At which biaxial strain in the (010) plane does the minimum direct gap of ScTaPb2O6 (Amm2) reach 2.797 eV, within 0.009 eV? Calculations with PBEsol in Quantum ESPRESSO answer this. Results can be obtained at 0, +1.2, +2.4 and +3.6 % only.

At +2.4 %, the first calculation gives 2.974 eV. This is too high. One run does not show which way to go, so a second run follows at +3.6 %. It gives 2.976 eV. That moved away from the target. So the search turns to the other side, at +1.2 %, which gives 2.972 eV. The last step went the right way, but not far enough. The next run goes further, to 0 %. It gives 2.797 eV. The result is close enough to the target. No further runs are needed.

Each run above appears in the table below. The rows follow the order of the runs.

```
strain (%)  minimum direct gap (eV)
2.4                           2.974
3.6                           2.976
1.2                           2.972
0                             2.797
```